## Searching among crystals that contain aluminium for a crystal with a chosen band gap

This search looks among 9 crystals that contain aluminium for a band gap of 1.46 eV within 0.07 eV. Each candidate is calculated in turn with revPBE in GPAW. The crystal structures used here had been relaxed beforehand with PBE.

For all candidates the mean atomic mass is known in advance, as the table shows.

| candidate | structure | mean atomic mass (u) |
|---|---|---|
| AlAgO2 | R-3m | 41.7 |
| AlIn3As2P2 | Cm | 72.9 |
| AlFeBi2O6 | P4/mmm | 59.7 |
| YScAl2Ga4N8 | I-4m2 | 36.2 |
| Al4GaAs2P3 | Imm2 | 42.0 |
| MnAlInCo | Imma | 63.9 |
| AlB2SbP2 | P3m1 | 38.7 |
| ZnAl2O4 | spinel | 26.2 |
| MnAlGa2 | Heusler | 55.3 |

For crystals that contain aluminium, earlier results indicate that band gap mostly falls where mean atomic mass is higher. The search uses this to pick candidates.

A first calculation on AlIn3As2P2 yields 0.45 eV. The value lies below the target. A candidate with a lower mean atomic mass is needed. AlFeBi2O6, at 59.7 u, gives 0.00 eV. The result for AlFeBi2O6 moved away from the target, against the rule of thumb, so mean atomic mass is not all that counts. The search goes on. Since the result is too low, Al4GaAs2P3 is chosen next for its lower mean atomic mass of 42.0 u, and it gives 1.51 eV. With this result the crystal that was looked for has been found.